Calculations with PBE+D3(BJ) in Quantum ESPRESSO were made, one candidate at a time, to find which of 9 crystals that contain fluorine had a band gap of 1.4 eV within 0.2 eV. The structures used here came from an earlier relaxation with PBE. For all candidates the mean atomic mass was known in advance:

```json
[
  {"candidate": "InHClF", "structure": "Pmmm", "mean atomic mass (u)": 42.6},
  {"candidate": "CsLaNF", "structure": "R3m", "mean atomic mass (u)": 76.2},
  {"candidate": "CsRbClF", "structure": "P4mm", "mean atomic mass (u)": 68.2},
  {"candidate": "InHF2", "structure": "P4/mmm", "mean atomic mass (u)": 38.5},
  {"candidate": "K2NaAlF6", "structure": "Fm-3m", "mean atomic mass (u)": 24.2},
  {"candidate": "MgZnF4", "structure": "Cmmm", "mean atomic mass (u)": 27.6},
  {"candidate": "Li2ClF", "structure": "P4/mmm", "mean atomic mass (u)": 17.1},
  {"candidate": "Cs2RbF3", "structure": "I4/mmm", "mean atomic mass (u)": 68.0},
  {"candidate": "Ca3PbF8", "structure": "Cmmm", "mean atomic mass (u)": 40.0}
]
```

The choice was guided by earlier results for crystals that contain fluorine, in which a higher mean atomic mass mostly went with a smaller band gap.

The search began with Li2ClF, which gave 6.6 eV. Being too high, the result pointed to a higher mean atomic mass. Cs2RbF3 (68.0 u) was calculated next and gave 5.2 eV. The value was above the target. A higher mean atomic mass was needed, and CsLaNF, at 76.2 u, gave 1.5 eV. The crystal sought had been found, after three runs.